# Picking one of the crystals that contain strontium by its minimum direct gap

In this exercise we look among 14 crystals that contain strontium for one with a minimum direct gap of 0.84 eV, within 0.10 eV. The minimum direct gap is calculated for one candidate at a time with PBEsol in Quantum ESPRESSO.

For every candidate the formation energy is known from earlier calculations, and the table below summarises these values.

```
candidate	structure	formation energy (eV/atom)
K2SrTa2O7	I4/mmm	-2.8282
BaSrZrTiO6	P4mm	-3.2799
SrCaTiSnO6	P4mm	-2.7254
SrTi2PbO6	P4mm	-2.8322
Sr2ClF3	R3m	-3.5715
SrZrO3	P4mm	-3.3343
SrZrHfPbO6	I-4	-2.9917
Sr2CaMoO6	Fm-3m	-2.7212
Sr2TaAlO6	Fm-3m	-3.1843
Sr2MgWO6	Fm-3m	-2.8384
SrTe2C2N2	C2/c	-0.0839
BaSr3Si4N8	Cm	-1.3164
Sr3ReH7	P6_3/mmc	-0.4697
Sr2Ca2Bi2O	Imm2	-1.5413
```

We can guide the search with a trend seen in earlier results for crystals that contain strontium: where the formation energy is higher, the minimum direct gap is mostly smaller.

The calculation for Sr2CaMoO6, our first candidate, yields 2.15 eV. Too high. A crystal with a higher formation energy should bring us closer, so we try Sr2Ca2Bi2O with −1.5413 eV/atom, which gives 0.89 eV. This is the crystal we wanted, found after two runs.